Control of the mean nearest-neighbour distance of Sc2AlInN4 (C2/m) through the shear strain between [010] and [100]

To find the shear strain between [010] and [100] that gives Sc2AlInN4 (C2/m) a mean nearest-neighbour distance of 2.146 Å within 0.004 Å, I ran a series of PET-OMat-S calculations with UPET. Only a fixed set of settings could be run, namely 0, +2.25, +4.5 and +6.75 %.

At 0 %, the first calculation yielded 2.173 Å.

Since the first result, taken at the outermost setting, was too high, only one direction was left to explore. The next run used +2.25 % and returned 2.159 Å.

A straight line through the last two runs reaches the target at about +4.3 %. The nearest available setting is +4.5 %, and it gave 2.139 Å.

The search ended without a match. The target of 2.146 Å falls between the results for the neighbouring settings +2.25 % and +4.5 %, but both lie outside the tolerance. I report +4.5 % as the closest, at 2.139 Å, and linear interpolation places the target near +3.7 %.